This section looks at the transverse strain of HfTiB2 (Pmc2_1). We look for the strain along [100] under uniaxial stress where it equals 0.252 %, within 0.030 %. All runs use PET-MAD-S 1.6 in UPET. The runs are limited to -2, -1, +1 and +2 %.

The first run is at +2 %. It gives −0.258 %. The value so far is too low. We know that a crystal that is stretched in one direction usually shrinks across it. So the next run used −1 %. It gave 0.133 %. We draw a straight line through the last two results. It meets the target at about −1.9 %. So we run at −2 %, the closest available setting, and get 0.269 %. That is close enough to the target of 0.252 %. The search stops here.